Using UPET 0.3.1 with PET-OMat-S, I determine which of 8 manganese-doped crystals that contain silicon has a change in volume per atom of 0.418 %, to within 0.070 %, by calculating one candidate after another.

Earlier calculations give the following distance to the site's neighbours for the candidates.

| candidate | crystal structure | defect | mean distance to neighbours (Å) |
|---|---|---|---|
| Ti3V2Si3 | P6_3/mcm | Mn-doped, cell of 32 atoms | 2.4999 |
| TaSiAs | P4/nmm | Mn-doped, cell of 24 atoms | 2.6460 |
| Si3Ge5 | R3m | Mn-doped, cell of 32 atoms | 2.4107 |
| SiGe6C | P3m1 | Mn-doped, cell of 32 atoms | 2.3570 |
| Co3Ni2Si10 | C2/m | Mn-doped, cell of 30 atoms | 2.3292 |
| TiWSi2 | P-6m2 | Mn-doped, cell of 36 atoms | 2.4589 |
| SiGe3 | P3m1 | Mn-doped, cell of 32 atoms | 2.4462 |
| TiVSi4 | Amm2 | Mn-doped, cell of 36 atoms | 2.5707 |

Earlier results for manganese-doped crystals that contain silicon show that those with a larger distance to the site's neighbours mostly have a smaller change in volume per atom. I use this to guide the choice of the next candidate.

I begin with Mn-doped TiWSi2 and obtain a change in volume per atom of −1.016 %.

Too low. The next candidate has a smaller distance to the site's neighbours: Mn-doped Co3Ni2Si10 (2.3292 Å). The result is 0.513 %.

I estimate with a straight line through the last two results that the target lies at a distance to the site's neighbours of about 2.3373 Å. The nearest remaining candidate, Mn-doped SiGe6C (2.3570 Å), gives −0.252 %.

After three runs I end the search here. By the results so far and the rule I followed, the distance to the site's neighbours of the wanted crystal should lie between 2.3292 Å and 2.3570 Å. None of the remaining candidates has a value in that range. The nearest I came was 0.513 %, for Mn-doped Co3Ni2Si10.